Among 12 crystals that contain lithium, which one has an effective hole mass of 1.2 mₑ to within 0.1 mₑ? I find out by calculating candidates one by one with PBEsol, in VASP. For each candidate, the table gives its band gap from earlier calculations.

\begin{tabular}{lrr}
\hline
candidate & structure & band gap (eV) \\
\hline
K2LiInCl6 & P4/mmm & 1.367 \\
BaLiSb & P-6m2 & 0.583 \\
LiInSe2 & P-4m2 & 1.180 \\
CaLi2Ta2O7 & I4/mmm & 2.077 \\
NaLiCu2Se2 & Immm & 0.818 \\
LiAg5I6 & P31m & 1.604 \\
Li3Bi & Fm-3m & 0.403 \\
SrLiAs & P-6m2 & 0.596 \\
KLi2Sb & Heusler & 1.445 \\
NaLiSe & P4/nmm & 2.446 \\
LiYS2 & R-3m & 1.724 \\
Cs2LiInCl4 & P4mm & 2.903 \\
\hline
\end{tabular}

I choose candidates with the help of earlier results for crystals that contain lithium: in these, the band gap and the effective hole mass mostly rise together, so a larger band gap points to a larger effective hole mass.

I start with KLi2Sb and obtain 0.2 mₑ. The result stays under the target, so the next candidate should have a larger band gap. For Cs2LiInCl4, with 2.903 eV, I get 2.9 mₑ. The linear estimate through the last two points is a band gap of 1.985 eV. The nearest candidate still open is CaLi2Ta2O7, with 2.077 eV. The result is 1.6 mₑ. On a straight line through the last two results the target lies at a band gap of about 1.823 eV, so I go to LiYS2, which comes nearest among the rest at 1.724 eV. It yields 0.9 mₑ. The search ends without a match. From the results so far and the rule that guided the search, the wanted crystal should have a band gap between 1.724 eV and 2.077 eV, but none of the untried candidates falls in that range. The closest result was that of LiYS2, at 0.9 mₑ.